Calculations with PBE in the unnamed plane-wave code were used to find the biaxial strain in the (0001) plane that brought the volume per atom of Mn3Fe3Sn2 (P-6m2) to 13.60 Å³, within 0.04 Å³. The runs were limited to -3, -1.5, 0 and +1.5 %. No other settings were possible.

Run 1 was made at 0 % and gave 13.88 Å³.

Since the value was too high and stretching a crystal usually gives it more volume, the setting was moved to -1.5 %. That run gave 13.59 Å³.

That met the target within the tolerance. The search was closed after two runs.